At which biaxial strain in the (0001) plane does the mean nearest-neighbour distance of AlInO3 (P6_3/mmc) come to 1.950 Å, within 0.001 Å? This was determined from MACE-MPA-0 calculations in MACE. Within this study, runs can be made at -2, -1, 0, +1 and +2 % and at no other setting.

The first run, at 0 %, gives 1.954 Å. At this stage the result was too high. It is known that stretching a crystal usually moves its atoms apart, so -2 % was chosen next, giving 1.944 Å. The linear estimate from the last two runs is about -0.8 %. Choosing the nearest setting, -1 %, gives 1.950 Å. Since this result is within the tolerance, no further runs were needed. In total, the search took three runs.